Which of these 10 crystals of space group Cmcm has a transverse speed of sound of 3.644 km/s, within 0.090 km/s? We find out by calculating transverse speed of sound for one candidate after another with PET-OMat-S in UPET 0.3.1. Earlier calculations give us the mean nearest-neighbour distance for each candidate, listed here:

| candidate | mean nearest-neighbour distance (Å) |
|---|---|
| NiB | 1.95 |
| Si3Sn | 2.45 |
| TiHS2 | 2.03 |
| Ti3Co2Si3 | 2.36 |
| K2NiAs2 | 2.77 |
| ScZnAu | 2.77 |
| TiAlAg2 | 2.81 |
| Ti3CN2 | 2.12 |
| TaFeO4 | 1.88 |
| ScZnNi | 2.59 |

Earlier results for crystals of space group Cmcm show that those with a larger mean nearest-neighbour distance mostly have a lower transverse speed of sound. We can use that to guide the choice.

1. Our first calculation is for TiAlAg2, and it gives 2.395 km/s.
2. Too low. Next is Si3Sn, whose mean nearest-neighbour distance is smaller at 2.45 Å, and it gives 3.534 km/s.
3. A straight line through the last two results puts the target at a mean nearest-neighbour distance of about 2.42 Å. The closest remaining candidate is Ti3Co2Si3, at 2.36 Å, and it gives 4.062 km/s.

So here's where we ended up after three runs. Going by the results and the rule we searched with, the crystal we want should have a mean nearest-neighbour distance between 2.36 Å and 2.45 Å. None of the candidates we haven't tried falls in that window, though. The closest we got was Si3Sn, at 3.534 km/s.